Task: find the pressure at which the mean nearest-neighbour distance of K2Se (antifluorite) reached 3.159 Å, within 0.007 Å. Calculations were run with PBEsol in ABINIT 10.8.3. Runs were possible only at 0, 1, 2 and 3 GPa.

The first run, at 0 GPa, gave 3.295 Å. The value so far was too high. Since pressure usually brings the atoms closer together, the next run used 1 GPa, on the side this pointed to, and gave 3.239 Å. A linear estimate placed the target at about 2.4 GPa. The run was made at 2 GPa instead, as the nearest possible setting, and gave 3.194 Å. Fitting a straight line to the last two runs gave about 2.8 GPa. The closest setting on hand, 3 GPa, was run next and gave 3.156 Å. The result lay within the tolerance, so the search stopped there.